Question: at which biaxial strain in the (001) plane does the volume per atom of Cr3GaB4 (Pmmm) reach 8.679 Å³, within 0.020 Å³? Calculations with PBEsol in Quantum ESPRESSO are used to answer it. Runs are available only at 0, +1.2, +2.4 and +3.6 %.

The first run, at +2.4 %, gives 8.809 Å³.
The value so far is too high. Since stretching a crystal usually gives it more volume, the next run moves to 0 %, which gives 8.542 Å³.
A straight line through the last two runs reaches the target at about +1.2 %. The nearest available setting is +1.2 %, which gives 8.674 Å³.
That is within tolerance of the target, so the search stops here.